We wish to identify which of 11 films with (010) faces comes within 0.100 eV of an ionisation energy of 3.986 eV. Each candidate is calculated separately in CP2K with PBEsol. It should be mentioned that the crystal structures were taken from an earlier relaxation with r2SCAN. For each candidate, the band gap is known from earlier calculations and is shown below.

```
candidate           crystal structure    film  band gap (eV)
Sc4InN5(010)                     Immm   6.8 Å          0.653
Nb2O5(010)                       Pmmn   6.4 Å          1.808
HfGeO4(010)                      Cmmm  13.3 Å          1.416
YNbO4(010)                       C2/c   5.5 Å          4.061
Ge2SiN4(010)                   P2_1/m   7.6 Å          0.950
ZrHfO4(010)                        Pc   5.2 Å          3.994
Mg3SnPb2Se6(010)                 C2/m  12.4 Å          0.743
CuAgS(010)                       Pnma   5.9 Å          1.485
MgHf2O5(010)                     Cmcm  10.3 Å          3.492
ZnCd2Hg3Te3S3(010)                 Cm   6.5 Å          0.960
RbK2Cl3(010)                     Immm   9.5 Å          4.856
```

Among films with (010) faces, a larger band gap has mostly gone together with a higher ionisation energy in earlier results. This helps us decide which candidate to try next.

To begin with, we calculate HfGeO4(010) and find an ionisation energy of 7.293 eV.

The result lies above the target. We therefore turn to Sc4InN5(010), which has a smaller band gap of 0.653 eV, and obtain 3.932 eV.

The value of 3.932 eV for Sc4InN5(010) lies within the tolerance, so no further candidates need to be calculated. The search took two runs.